Screening crystals that contain oxygen for a given mean nearest-neighbour distance

Among 11 crystals that contain oxygen, which has a mean nearest-neighbour distance of 2.1614 Å, within 0.0100 Å? To find out, we calculated the mean nearest-neighbour distance of one candidate at a time with PBE in VASP 6.6.1. We list below the mean atomic mass of all candidates, which is known beforehand.

<table>
<tr><th>candidate</th><th>mean atomic mass (u)</th></tr>
<tr><td>AlGaCuO4 (R3m)</td><td>32.0</td></tr>
<tr><td>Ca2TiSnO6 (Pmm2)</td><td>34.3</td></tr>
<tr><td>YScNb2O8 (P1)</td><td>37.3</td></tr>
<tr><td>SrHfFe2O6 (R32)</td><td>47.4</td></tr>
<tr><td>Sr3FeWO7 (I4mm)</td><td>51.2</td></tr>
<tr><td>ScTaO4 (P-4m2)</td><td>48.3</td></tr>
<tr><td>Ba2NbBiO6 (Amm2)</td><td>67.3</td></tr>
<tr><td>KAs4IO6 (P6/mmm)</td><td>46.8</td></tr>
<tr><td>Ba3HfTi2O9 (P4mm)</td><td>55.3</td></tr>
<tr><td>SrCu2O3 (Cmmm)</td><td>43.8</td></tr>
<tr><td>MgV2GeO8 (Amm2)</td><td>27.2</td></tr>
</table>

The choice is guided by earlier results for crystals that contain oxygen: those with a higher mean atomic mass mostly also have a larger mean nearest-neighbour distance.

Starting with SrHfFe2O6, we obtain a mean nearest-neighbour distance of 2.0037 Å.

The result falls short of the target, which points to a crystal with a higher mean atomic mass. For Ba2NbBiO6, with 67.3 u, the value is 2.1628 Å.

This crystal is the one we were looking for, and the search ends here.